The aim is the biaxial strain in the (001) plane at which YAlO3 (Imma) has an in-plane stress of -8.141 GPa, to within 0.800 GPa. Calculations use PBEsol in VASP 6.6.1. The choice is limited to -2, -1, +1 and +2 %, since calculations are possible at these settings and at no others.

At -1 %, the first calculation gives -3.954 GPa. It is known that more stretching needs more tensile stress. Because the current value is too high, the next run used -2 % and obtained -8.316 GPa. That result is within the tolerance, and the search stops after two runs. Exactly -8.141 GPa would fall near -1.96 %, interpolated from the runs.